Among 10 crystals of space group Cm, the task is to find one with a band gap of 0.9 eV, within 0.1 eV. Candidates were run with PBEsol in the unnamed code, one by one. Previous calculations already provide the formation energy for all candidates. They are collected in the table.

\begin{tabular}{lr}
\hline
candidate & formation energy (eV/atom) \\
\hline
Ga3In4AsP6 & -0.2689 \\
AlGa3Te2S4 & -0.6457 \\
Ca2GeSn3O6 & -1.7844 \\
B4AsP3 & -0.3200 \\
TaAl2SbO8 & -2.5125 \\
Mg3HgTeS3 & -0.9894 \\
AlGaInSb3 & -0.0991 \\
AlGaIn3Sb5 & -0.0851 \\
Y3Al2GaIn2N8 & -0.8414 \\
Si3Pb2 & 0.3680 \\
\hline
\end{tabular}

Earlier results for crystals of space group Cm show that those with a higher formation energy mostly have a smaller band gap. This guides the choice of the next candidate.

A first calculation for AlGaInSb3 yields a band gap of 0.3 eV. Since the value is too low, the next candidate should have a lower formation energy. That is Y3Al2GaIn2N8, at -0.8414 eV/atom, and it yields 1.3 eV. Drawing a straight line through the two most recent results gives a formation energy of roughly -0.5445 eV/atom. Among those left, AlGa3Te2S4 (-0.6457 eV/atom) is nearest, and its result is 2.0 eV. The result for AlGa3Te2S4 moved away from the target, against the rule of thumb, so the formation energy is not all that matters. The search continues. Since the value is too high, the next candidate should have a higher formation energy. That is Ga3In4AsP6, at -0.2689 eV/atom, and it yields 0.7 eV. A straight line through the last two results puts the target at a formation energy of about -0.3269 eV/atom. Of the crystals left, B4AsP3 comes nearest (-0.3200 eV/atom), and it gives 0.9 eV. This crystal meets the target of 0.9 eV and is the one we wanted. The search took five runs.